The target is a transverse speed of sound of 1.596 km/s, within 0.010 km/s. The candidates are 9 crystals that contain cadmium. Each run uses PET-OMat-S+D3(BJ) in UPET 0.3.1 on one candidate. Each candidate appears below with its known mean atomic mass.

```
candidate    structure  mean atomic mass (u)
Cd2Ge2AsP3          C2                    67
Cd5TeSeS3         Imm2                    86
ZnCd2Te3         I-4m2                   112
Cd3HgTe2SeS         Cm                   113
ZnCdTe2           P3m1                   108
Cd5TeSe4         I-4m2                   101
Cd2SeS           P-4m2                    84
Cd8Te7Se          Pmm2                   117
Cd6SeS5          P-62m                    76
```

Among crystals that contain cadmium, a higher mean atomic mass mostly goes with a lower transverse speed of sound. The search uses this to pick candidates. The first candidate is Cd2Ge2AsP3. Its transverse speed of sound comes out as 2.626 km/s. This result is too high. A crystal with a higher mean atomic mass is therefore next. This is Cd8Te7Se, with a mean atomic mass of 117 u. It gives 1.439 km/s. The target is higher than this. A lower mean atomic mass is needed. ZnCdTe2, with 108 u, yields 1.624 km/s. The last two results define a straight line. It reaches the target at a mean atomic mass of about 109 u. ZnCd2Te3 is nearest among those left, at 112 u, and it gives 1.587 km/s. This value is close enough to the target. No further crystal is checked.